**Screening films that contain tantalum for a target work function**

We looked for a crystal with a work function of 4.56 eV, give or take 0.03 eV, among 9 films that contain tantalum. Candidates were calculated one by one with PBEsol in VASP 6.6.1.

Earlier calculations give the mean nearest-neighbour distance of each candidate, listed below.

| candidate | crystal structure | film | mean nearest-neighbour distance (Å) |
|---|---|---|---|
| TaNbW2Mo2(010) | Amm2 | 9.0 Å | 2.71 |
| HfTaIr6(111) | – | 9 Å, Ta at the surface | 2.66 |
| TaSiAs(100) | P4/nmm | 10.4 Å | 2.57 |
| Ti2TaW3(11-20) | P3m1 | 9.0 Å | 2.64 |
| Zr3Ta5Al2N5(100) | – | 8 Å, Al at the surface | 2.09 |
| BaTaS3(10-10) | P6_3/mmc | 11.8 Å | 2.61 |
| Ta2Co(101) | I4/mcm | 5.7 Å | 2.49 |
| TaN(10-10) | NiAs type | 10.0 Å | 2.17 |
| MgTa6Ga2C3(10-10) | – | 8 Å, Mg at the surface | 2.30 |

The choice is guided by earlier results for films that contain tantalum, where the work function is mostly larger when the mean nearest-neighbour distance is larger.

The first candidate is MgTa6Ga2C3(10-10), with a work function of 4.03 eV. The result is below the target, so the next candidate should have a larger mean nearest-neighbour distance. Ta2Co(101), with 2.49 Å, comes out at 4.31 eV. Going by a linear estimate through the last two results, the target needs a mean nearest-neighbour distance of about 2.66 Å. Next is HfTaIr6(111), closest at 2.66 Å, which gives 5.21 eV. A linear estimate from the last two results points to a mean nearest-neighbour distance of about 2.54 Å. The closest remaining candidate is TaSiAs(100), at 2.57 Å, and it gives 4.54 eV. That fits, so the search stops with this crystal.